**Tuning the density of B2SbAs (P-4m2) through the biaxial strain in the (001) plane**

The aim of this part of the work was to locate the biaxial strain in the (001) plane for which the density of B2SbAs (P-4m2) equals 5.61 g/cm³ within a tolerance of 0.01 g/cm³. The calculations were carried out with PBE+D4 in VASP. Since runs are possible only at 0, +1.2, +2.4 and +3.6 %, the answer is restricted to these values.

An initial calculation at +1.2 % yields 5.70 g/cm³.

It is known that stretching a crystal usually lowers its density. As the current result was too high, this pointed to +2.4 % as the next setting, and the run there gave 5.61 g/cm³.

This value lies within the tolerance, so the search was complete after two runs.